Using PET-OMat-S+D3(BJ) in UPET, we look for the biaxial strain in the (0001) plane at which the volume per atom of In2AsP (P3m1) comes to 28.2 Å³, with a tolerance of 0.1 Å³. The calculations are possible at 0, +1, +2 and +3 % and at no other setting.

We start at 0 % and obtain 27.0 Å³. The current value is too low, and stretching a crystal usually gives it more volume. The next setting is therefore +2 %. It returns 27.8 Å³.

From a linear estimate based on the last two runs, we expect the target near +3.0 %. We run at +3 %, the closest available setting, and obtain 28.2 Å³. This meets the target of 28.2 Å³ within the tolerance, and the search finishes after three runs.

The following table summarises each run of this search in the order it takes place.

```
strain (%)  volume per atom (Å³)
0                           27.0
2                           27.8
3                           28.2
```